**How to pick, from crystals of space group P1, a crystal with a given effective hole mass**

The task is to pick out, from 10 crystals of space group P1, one that has an effective hole mass of 5.7 mₑ within 0.1 mₑ. We calculate the effective hole mass for a single candidate at a time with mBJ, run in VASP. Before these calculations, the crystal structures had already been relaxed with a different method, r2SCAN.

We can draw on earlier calculations here, since they give the band gap of every candidate. The table that follows summarizes them.

```
candidate       band gap (eV)
MgZn3Cd4O8                1.9
Mg3ZnCd2O6                3.1
ScAl4GaIn2O12             4.3
ZrZnCu2Se3S               1.1
MgZn3Cd2O6                2.3
MgZnCd2O4                 2.2
Zn3CdSi2Ge2O12            4.2
MgZnCdO3                  2.8
Mg2GeSnAsP3               2.1
Mg4Ga2Ag2Se3S5            3.0
```

Earlier results for crystals of space group P1 show that those with a larger band gap mostly have a larger effective hole mass as well, and we can use this to guide our choice. The first candidate is MgZnCdO3, and the calculation gives an effective hole mass of 1.7 mₑ. This is too low, so we next try a crystal with a larger band gap: ScAl4GaIn2O12, whose band gap is 4.3 eV. It gives 5.7 mₑ. With this result we have found the crystal we were after, and no further calculations are needed. In total, the search for 5.7 mₑ took two runs.